We seek the biaxial strain in the (001) plane at which the volume per atom of Ga2HgSe4 (I-4) reaches 26.40 Å³ within 0.04 Å³, using calculations with r2SCAN in VASP. Computations were restricted to -2, -1, 0, +1 and +2 %.

Starting at 0 %, the result is 26.16 Å³. Because stretching a crystal usually gives it more volume, a value that is too low calls for +1 %. This gives 26.38 Å³. This lies within tolerance, so the search stops after two runs.